Biaxial strain in the (001) plane required for a given band gap of RbBr (CsCl type)

The objective is a band gap of 4.900 eV for RbBr (CsCl type), to within 0.010 eV, by adjusting the biaxial strain in the (001) plane. Each run is an r2SCAN calculation in Quantum ESPRESSO. The geometries were taken from an earlier relaxation with LDA. Calculations are available only at the following settings: -2, -1, 0, +1 and +2 %.

The starting point is 0 %. The result there is 5.151 eV.

Since the result exceeds the target and the direction is not yet known, a further run is made at +2 %, giving 4.900 eV. The result is close enough to the target, and the search stops after two runs.